Ti (hcp): finding the biaxial strain in the (11-20) plane that gives a chosen mean nearest-neighbour distance

For Ti (hcp), the mean nearest-neighbour distance depends on the biaxial strain in the (11-20) plane. Runs with PBEsol in VASP are used to find where it equals 2.842 Å, within 0.001 Å. Only the settings -0.5, 0, +0.5 and +1 % can be computed.

Starting at 0 %, we obtain 2.835 Å. The value so far is too low. It is known that stretching a crystal usually moves its atoms apart. The next setting is therefore +1 %, on the side this points to. It gives 2.842 Å. This meets the target of 2.842 Å within the tolerance. The search stops after two runs.